For Sr2HN (R-3m), the strain along [11-20] under uniaxial stress is sought at which its density comes to 4.069 g/cm³, within 0.004 g/cm³, by means of PBEsol calculations performed with ABINIT. Calculations are available only at -1.2, 0, +1.2 and +2.4 %, so the answer can be given only in terms of these settings.

The first run, at 0 %, gives 4.121 g/cm³.

It is established that stretching a crystal usually lowers its density. As the value found up to this point is too high, the search continued at +2.4 %, where the calculation gave 4.067 g/cm³. With this value inside the tolerance, the search is complete, having taken two runs in total.